The objective was a volume per atom of 29.76 Å³ (tolerance 0.03 Å³) for BiSb3Te2Se4 (Pm), adjusted through the biaxial strain in the (001) plane. Runs were done in VASP with PBE+D3. Only the settings 0, +0.8, +1.6 and +2.4 % were available for runs.

The first run, at 0 %, gave 29.42 Å³.

It was known that stretching a crystal usually gives it more volume. As the current value was too low, the search moved to +1.6 %, which gave 29.77 Å³.

The tolerance was met, and the search ended here.